Of 10 crystals of two elements, one is sought whose minimum direct gap comes to 2.0 eV, within 0.2 eV. Each candidate is calculated in turn with PBEsol+D3 in GPAW 26.7.0. The geometries used here had been relaxed with PBEsol.

Known values of the mean atomic mass for all candidates:

\begin{tabular}{lrr}
\hline
candidate & structure & mean atomic mass (u) \\
\hline
InSe & Pnnm & 96.90 \\
BeO & wurtzite & 12.51 \\
NaCl & rock salt & 29.22 \\
SiO2 & P6\_222 & 20.03 \\
CdF2 & P6\_222 & 50.14 \\
AlF3 & R-3c & 20.99 \\
MgSe & zinc blende & 51.64 \\
Sb2O3 & Pccn & 58.30 \\
CO2 & P4\_12\_12 & 14.67 \\
GeC & wurtzite & 42.32 \\
\hline
\end{tabular}

The search is guided by a trend seen in earlier results for crystals of two elements: where the mean atomic mass is higher, the minimum direct gap is mostly smaller.

1. The calculation for AlF3 comes first and yields 7.7 eV.
2. The result is too high. A crystal with a higher mean atomic mass follows, InSe at 96.90 u, and gives 1.0 eV.
3. The value is too low. With a lower mean atomic mass of 58.30 u, Sb2O3 is next and gives 2.0 eV.

This is the crystal that was looked for, and the search stops here.